**Search over the share of As replaced by Sb for a specified volume per atom in Ga4As3P (P-43m)**

Target: a volume per atom of 23.28 Å³ for Ga4As3P (P-43m), within 0.20 Å³. The setting varied is share of As replaced by Sb, and each run is carried out with PBEsol in VASP. No intermediate settings are available, as runs are limited to 0, 33.3, 66.7 and 100 %.

The search begins with a run at 66.7 %. The result is 24.80 Å³.
Since the value is too high and one run gives no sense of direction, 33.3 % is tried next. The result is 23.39 Å³.
With this value inside the tolerance, the workflow finishes.